# Which of the crystals of space group P3m1 meets the maximum zone-centre phonon frequency without LO shift target

Goal: find which of 13 crystals of space group P3m1 has a maximum zone-centre phonon frequency without LO shift of 379.2 cm⁻¹, within 6.0 cm⁻¹. The maximum zone-centre phonon frequency without LO shift is calculated for one candidate at a time with PBE+D3(BJ) in VASP 6.6.1. Earlier calculations give the volume per atom of every candidate:

| candidate | volume per atom (Å³) |
|---|---|
| Ga2SbAs | 25.835 |
| Zn2PCl | 22.145 |
| NaLiNbSe2 | 20.761 |
| In2SeS | 27.700 |
| Hf2Se3S | 23.516 |
| As2Te2ICl | 28.547 |
| MgIBr | 29.891 |
| Sc2Te2ICl | 29.554 |
| NaInCl4 | 24.335 |
| Mo4Se3S5 | 18.144 |
| In2SbAs | 31.754 |
| Al2SbAs | 25.867 |
| CuSbPBr | 21.538 |

Earlier results for crystals of space group P3m1 show that those with a larger volume per atom mostly have a lower maximum zone-centre phonon frequency without LO shift. This guides the choice.

The search begins with As2Te2ICl, whose maximum zone-centre phonon frequency without LO shift is 240.8 cm⁻¹. Since the value is too low, NaLiNbSe2 is tried next for its smaller volume per atom of 20.761 Å³. It gives 279.6 cm⁻¹. That is below the target, so the next candidate should have a smaller volume per atom: Mo4Se3S5, whose volume per atom is 18.144 Å³. It gives 460.0 cm⁻¹. Mo4Se3S5 gave the closest result, 460.0 cm⁻¹. By the rule guiding the search and the results so far, the wanted crystal needs its volume per atom between 18.144 Å³ and 20.761 Å³. No untried candidate is in that window, so the search stops after three runs.